We search for the pressure that brings the lattice parameter b of CuIrAs2I2 (P2_1/c) to 6.28 Å within 0.01 Å, using PBE+D3(BJ) in GPAW 26.7.0. Runs are available at 0, 2, 4 and 8 GPa and at no other setting.

At 0 GPa, the first calculation yields 6.31 Å. With the value too high, the study turns to the side that the physics favours, because pressure usually shortens the lattice parameters. It runs 4 GPa and obtains 6.24 Å. Drawing a straight line through the last two results places the target near 1.7 GPa. We take 2 GPa, the nearest setting we can use, and obtain 6.28 Å. That meets the target of 6.28 Å within the tolerance, and the search stops after three runs.